# Dependence of the in-plane stress of ZrHf2TiO8 (P-42m) on biaxial strain in the (001) plane

We sought the biaxial strain in the (001) plane at which the in-plane stress of ZrHf2TiO8 (P-42m) reaches -4.93 GPa within 1.00 GPa, using PW91 calculations in SIESTA 5.4.2. Calculations are available only at the following settings: -2.4, -1.2, +1.2 and +2.4 %.

The first setting, +2.4 %, gives a value of 8.93 GPa.

Because more stretching needs more tensile stress, a value that is too high indicates on which side the target lies. The next run was therefore made at +1.2 % and yielded 4.65 GPa.

A linear estimate from the last two results places the target near -1.5 %. At the closest available setting, -1.2 %, we obtain -5.11 GPa.

The tolerance is thus satisfied, and the search terminates after three runs.

The table below summarizes all runs described above, in chronological order.

```
strain (%)  in-plane stress (GPa)
2.4                          8.93
1.2                          4.65
-1.2                        -5.11
```